In2SbP (R3m): search over strain along [1-100] under uniaxial stress for a target volume per atom

Goal: a volume per atom of 31.827 Å³ (within 0.030 Å³) for In2SbP (R3m), to be reached by adjusting the strain along [1-100] under uniaxial stress. All runs used SevenNet-l3i5 in SevenNet. We could run the calculations at -2.4, -1.2, 0, +1.2 and +2.4 %, and at no other settings.

A first calculation at 0 % gave 31.604 Å³.

Result too low. Because stretching a crystal usually gives it more volume, the search moved to +2.4 %, which returned 31.915 Å³.

A straight line through the last two runs reached the target at about +1.7 %. The nearest available setting was +1.2 %, which gave 31.760 Å³.

The search ended without a match. The target, 31.827 Å³, lay between the results for +1.2 % and +2.4 %, two neighbouring settings, yet both missed it by more than the tolerance. +1.2 % came closest at 31.760 Å³. Linear interpolation put the target at roughly +1.7 %.